Which of 9 crystals of space group P4_2/mcm has a formation energy of -3.2354 eV/atom, within 0.1000 eV/atom? The formation energy is calculated with PBEsol in Quantum ESPRESSO, one candidate at a time.

For every candidate, the mean atomic mass is known in advance, as listed here.

```
candidate   mean atomic mass (u)
KNbF6                      30.75
KTaF6                      41.75
Y2O3                       45.16
KSbF6                      34.36
ZrWC                       95.69
KBiF6                      45.26
LaAl2BiO6                  49.78
BaRu2PbO6                  64.27
K2TiAg2Te4                 94.69
```

As a guide, earlier data on crystals of space group P4_2/mcm show that the formation energy is mostly higher for those whose mean atomic mass is higher.

The search starts with BaRu2PbO6, which gives -1.4300 eV/atom. This is above the target, so the next candidate has a lower mean atomic mass: KNbF6, with a mean atomic mass of 30.75 u. It gives -3.2260 eV/atom. The result agrees with the target of -3.2354 eV/atom within the tolerance. The search ends with this crystal.